The goal here is to find the biaxial strain in the (001) plane at which BaSrZrSnO6 (F-43m) has a mean nearest-neighbour distance of 2.237 Å, within 0.001 Å. We answer this with rigid-ion Morse, using LAMMPS. You may choose only among -0.8, 0, +0.8 and +1.6 %, since no other settings can be run.

We start at 0 %. This gives 2.227 Å. To correct a value that is too low, we use the fact that stretching a crystal usually moves its atoms apart. This leads to +0.8 %, and the run gives 2.232 Å.

From the last two runs, a linear estimate gives about +1.60 %. The run at +1.6 %, the nearest setting available, yields 2.237 Å. This meets the tolerance, and the search finishes.